Calculations with PBEsol in GPAW were run to find the biaxial strain in the (001) plane that brings the volume per atom of LaS (rock salt) to 23.573 Å³, within 0.090 Å³. Only the following settings are available for the runs: -2, -1, 0, +1 and +2 %.

The search begins at 0 %, which gives 24.471 Å³. So far the value is too high. Since stretching a crystal usually gives it more volume, the next setting lies on the side that corrects this, and -1 % gives 24.033 Å³. A straight line through the last two runs reaches the target at about -2.1 %. The nearest available setting is -2 %, which gives 23.600 Å³. That is close enough to 23.573 Å³, so the search stops after three runs.